# IrSb3 (Im-3): setting the uniaxial stress through the choice of strain along [111] under uniaxial stress

I searched for the strain along [111] under uniaxial stress that gives IrSb3 (Im-3) a uniaxial stress of -2.417 GPa, accepting a deviation of 0.200 GPa. All runs used PBEsol with VASP 6.6.1. Please keep in mind that only -1.6, -0.8, +0.8 and +1.6 % can be computed. Intermediate settings are not accessible.

At -0.8 %, the calculation gives -1.144 GPa. At this point the result is too high. It is known that more stretching needs more tensile stress, so the search moves to -1.6 %. This gives -2.281 GPa. This agrees with -2.417 GPa within the tolerance, so no further runs are needed.